**Worked example: tuning the density of states near the Fermi level of MgAlB4 (Immm) through the thickness of a film with (100) faces**

For MgAlB4 (Immm), we look for the thickness of a film with (100) faces at which the density of states near the Fermi level comes to 0.294 states/eV per atom, allowing a deviation of 0.003 states/eV per atom. Each run uses PBEsol in Quantum ESPRESSO. Calculations are available only at the following settings: 4.6, 6.1, 7.6 and 9.1 Å.

We begin at 9.1 Å and obtain 0.193 states/eV per atom. Since the opening run sat at an end of the available settings and fell short of the target, the search can move in one direction only. The next candidate is 6.1 Å, which yields 0.292 states/eV per atom. Here the result meets the target within the tolerance, and the search is complete after two runs.